### The biaxial strain in the (0001) plane required for a given effective hole mass of ScCl3 (R-3)

For ScCl3 (R-3), the biaxial strain in the (0001) plane is sought at which the effective hole mass equals 1.419 mₑ, within 0.010 mₑ. Calculations with r2SCAN+rVV10, carried out in the unnamed code, provide the answer. Calculations can be performed only at the following settings: 0, +1.5, +3 and +4.5 %.

A first calculation at +4.5 % yields 1.300 mₑ. The first run used a setting at one end of the available range, and its result was too low. Only settings on one side therefore remain, and the next run uses +3 %, which gives 1.341 mₑ.

A straight line through the last two runs reaches the target at about +0.1 %. The nearest available setting is 0 %, which gives 1.528 mₑ. On a linear estimate from the preceding two runs, the target should be met near +1.7 %. The next run is at +1.5 %, the nearest setting available, and gives 1.414 mₑ. This result agrees with the target of 1.419 mₑ within the tolerance, and the search ends after four runs.